Finding a crystal with a chosen maximum zone-centre phonon frequency without LO shift among crystals of space group Im-3m

This part records a search among 10 crystals of space group Im-3m for a maximum zone-centre phonon frequency without LO shift of 261.7 cm⁻¹, within 4.0 cm⁻¹. Each candidate was calculated on its own with PBEsol in the unnamed code.

Earlier calculations give the volume per atom for all candidates. I list them below.

| candidate | volume per atom (Å³) |
|---|---|
| Ta3W5 | 16.3 |
| V7Pt | 13.1 |
| K4Br3Cl | 29.4 |
| Fe4Co3Pd | 11.7 |
| TiNi4Ge3 | 12.4 |
| V7Cu | 12.7 |
| Mn3AlPt4 | 14.5 |
| InNi4Ge3 | 13.2 |
| V3W5 | 14.6 |
| Nb3W5 | 16.3 |

Among crystals of space group Im-3m, the earlier calculations mostly pair a larger volume per atom with a lower maximum zone-centre phonon frequency without LO shift. I applied this rule only to crystals of space group Im-3m when choosing the next candidate. For the first candidate, V3W5, I obtained 301.0 cm⁻¹. That is too high, so I moved to a crystal with a larger volume per atom: Nb3W5, at 16.3 Å³. It gave 264.3 cm⁻¹. Since this result is within the tolerance, I stopped here. This is the crystal the search was for.